# A search of crystals of space group Cm that contain nitrogen by band gap

Among 10 crystals of space group Cm that contain nitrogen, I searched for one with a band gap of 1.38 eV, within 0.08 eV. The calculations used PBE in Quantum ESPRESSO, one candidate per run.

Below is the mean atomic mass of each candidate, known before the search.

| candidate | mean atomic mass (u) |
|---|---|
| B8PN7 | 13.5 |
| B2SbN | 39.3 |
| TaW5N6 | 98.7 |
| YSc2Al2N5 | 30.3 |
| TaNbN2 | 75.5 |
| Y3Al3In2N8 | 43.1 |
| AlGa3As2N2 | 51.8 |
| ZrHf2TiN4 | 69.0 |
| ScAl4GaIn2N8 | 35.3 |
| YAlGa4N6 | 39.9 |

Earlier results tell us something about crystals of space group Cm that contain nitrogen. When the mean atomic mass is higher, the band gap is mostly smaller. I relied on that.

The search began with ScAl4GaIn2N8. That gives 1.90 eV. The value is too high. Next came AlGa3As2N2, with a higher mean atomic mass of 51.8 u. That gives 0.00 eV. A straight line through the last two results puts the target at a mean atomic mass of about 39.8 u. YAlGa4N6 comes nearest among those left, at 39.9 u. It gives 2.02 eV. A straight line through the last two points suggests a mean atomic mass of about 43.7 u. So I took Y3Al3In2N8, at 43.1 u, the closest remaining match. That gives 1.43 eV. So this is the crystal that meets 1.38 eV.